## A wanted mean nearest-neighbour distance for WMoO6 (Amm2), reached by changing the biaxial strain in the (001) plane

This search looks for the biaxial strain in the (001) plane that gives WMoO6 (Amm2) a mean nearest-neighbour distance of 1.8125 Å, within 0.0020 Å. All runs use rev-vdW-DF2 in VASP 6.6.1. Calculations can be done for -1.5, 0, +1.5 and +3 % and for no other settings.

Starting point: +1.5 %. Result: 1.8225 Å.

Current value: too high. Since stretching a crystal usually moves its atoms apart, the search moves toward -1.5 %. The run at -1.5 % gives 1.8022 Å.

A straight line through the last two runs reaches the target at about 0.0 %. The nearest available setting is 0 %. It gives 1.8119 Å.

This lies within the tolerance. The search ends.